We look among 12 crystals of space group R32 that contain oxygen for one whose band gap equals 1.85 eV to within 0.20 eV. Each candidate in turn receives a PBE calculation in the unnamed plane-wave code. The following table lists the mean atomic mass of each candidate, which is known beforehand.

| candidate | mean atomic mass (u) |
|---|---|
| LaTiAl2O6 | 33.67 |
| GaIn3O6 | 51.02 |
| ScInO3 | 41.55 |
| LaSc2BiO6 | 53.38 |
| NbInO3 | 51.14 |
| SrHfTi2O6 | 45.78 |
| NaBe2BO3F2 | 15.31 |
| HfTi2PbO6 | 57.74 |
| ScAlO3 | 23.99 |
| Ga3InO6 | 42.00 |
| ScGaO3 | 32.54 |
| AlBiO3 | 56.79 |

The choice of the next candidate follows a trend seen in earlier results for crystals of space group R32 that contain oxygen: a higher mean atomic mass mostly comes with a smaller band gap.

For ScAlO3, our first candidate, the calculation yields 4.38 eV. The value lies above the target. We therefore choose Ga3InO6, with a higher mean atomic mass of 42.00 u, and obtain 1.86 eV. This is the crystal the search looks for, and the search ends after two runs.